# Target effective hole mass among crystals that contain gallium

Target: effective hole mass of 0.68 mₑ (tolerance 0.02 mₑ). Candidates: 8 crystals that contain gallium. Method: RPBE, VASP, one candidate per run. Structure relaxation was carried out with PBE prior to the calculations reported here.

The minimum direct gap of each candidate is known from earlier calculations:

\begin{tabular}{lrr}
\hline
candidate & structure & minimum direct gap (eV) \\
\hline
AlGaIn2O6 & R3 & 2.1 \\
YSc3GaN5 & R3m & 1.3 \\
GaAlSb2 & Cm & 0.6 \\
Al2Ga6P7N & Pm & 0.8 \\
AlGaIn2S6 & R3 & 0.9 \\
AlGaInAs3 & Imm2 & 0.4 \\
AlGaS3 & R3c & 1.6 \\
YSc2Ga2N5 & R3m & 1.5 \\
\hline
\end{tabular}

In earlier results for crystals that contain gallium, minimum direct gap and effective hole mass mostly rise together: a larger minimum direct gap means a larger effective hole mass. This informs which candidate is tried.

For GaAlSb2, the first candidate, the calculation gives 0.09 mₑ.

Below target. A candidate with a larger minimum direct gap is taken: YSc3GaN5, minimum direct gap = 1.3 eV, giving 0.58 mₑ.

A straight line through the last two results puts the target at a minimum direct gap of about 1.4 eV. Of the candidates left, YSc2Ga2N5 comes nearest, at 1.5 eV, and it gives 0.67 mₑ.

This crystal fits the search, which ends after three runs.